At which biaxial strain in the (0001) plane does the band gap of Al3GaInAs5 (R3m) come to 1.036 eV, within 0.007 eV? Calculations with HSEsol in the unnamed plane-wave code are used to answer this. The structures used had previously been relaxed with PBE. Calculations are available only at the following settings: -0.75, 0, +0.75 and +1.5 %.

At -0.75 %, the first run yields 1.071 eV.

The search proceeds to +0.75 % and obtains 0.990 eV. This follows from the first run, made at the edge of the range, having returned too high a value, which left only one side to explore.

A linear estimate from the last two runs puts the target at about -0.10 %. The closest setting available is 0 %, and it gives 1.035 eV.

This is within the tolerance, and the search ends after three runs.